**Screening point defects in crystals that contain niobium for a given defect formation energy**

We searched 11 point defects in crystals that contain niobium for a defect formation energy of 2.628 eV within 0.100 eV, calculating one candidate at a time with PET-MAD-S 1.6 in UPET 0.3.1. The table lists the maximum shift of a host atom of each candidate, taken from earlier calculations.

```
candidate	crystal structure	defect	max. shift of a host atom (Å)
Zr3HfNb2N6	P-6m2	Zr vacancy (site 1 of 2), cell of 47 atoms	0.080
Ta2NbC3	P-3m1	C vacancy (next to 3 Nb and 3 Ta), cell of 23 atoms	0.063
TiTaNbN3	Pmm2	Ta-on-Ti antisite, cell of 24 atoms	0.025
NbCu2	cubic Laves	Cu vacancy, cell of 23 atoms	0.098
TiNb2CN2	I4mm	N vacancy (next to 2 Nb and 4 Ti), cell of 29 atoms	0.132
Ta2NbIr	Heusler	Ir-on-Nb antisite, cell of 32 atoms	0.017
NbPd2MoSi2	Pmn2_1	Si vacancy (next to 2 Mo, 3 Nb and 4 Pd), cell of 23 atoms	0.168
Ta3NbC4	I4/mmm	C vacancy (next to 1 Nb and 5 Ta), cell of 31 atoms	0.076
TaNbAl6	C2/m	Al vacancy (next to 8 Al, 2 Nb and 2 Ta), cell of 23 atoms	0.075
Nb5Si3	P6_3/mcm	Nb interstitial, cell of 33 atoms	0.520
TaNbC2	P-3m1	Ta vacancy, cell of 31 atoms	0.360
```

For point defects in crystals that contain niobium, earlier results mostly pair a larger maximum shift of a host atom with a higher defect formation energy, and this guides the search.

Starting with the C vacancy in Ta2NbC3, the defect formation energy comes out as 0.523 eV. Too low. Next is the Ta vacancy in TaNbC2, with the larger maximum shift of a host atom of 0.360 Å, giving 5.446 eV. The last two results, joined by a straight line, suggest a maximum shift of a host atom of roughly 0.190 Å. The remaining candidate nearest to it, the Si vacancy in NbPd2MoSi2 at 0.168 Å, yields 2.395 eV. After three runs, the search stops without a find. Going by the results and the search rule, the maximum shift of a host atom should be between 0.168 Å and 0.360 Å, and none of the remaining candidates has a value in that range. The closest was the Si vacancy in NbPd2MoSi2, with 2.395 eV.